This entry seeks the biaxial strain in the (001) plane at which SiO2 (I4/mmm) has a minimum direct gap of 6.016 eV. A deviation of 0.005 eV is accepted. The runs use r2SCAN in VASP. Runs are available only at the following settings: 0, +0.5, +1 and +1.5 %.

A first calculation at 0 % yields 6.073 eV.

The opening run used the extreme setting at one end. Its value lay above the target. The remaining candidates all lie on one side of it. Of these, +1 % comes next. It yields 6.018 eV. This is close enough to the target. No further runs are needed.